This brief records a search for the share of P replaced by C that brings the shear modulus of MoP (WC type) to 214.1 GPa, to within 5.0 GPa, using PET-OMAD-S as implemented in UPET. Results can be obtained at 0, 33.3, 66.7 and 100 %. Intermediate or additional settings are not available.

The search begins at 33.3 %, which gives 134.4 GPa. This is too low. As a single run does not show which direction to take, a second run is made at 100 %. It gives 212.2 GPa. This meets the target within the tolerance. The search concludes after two runs.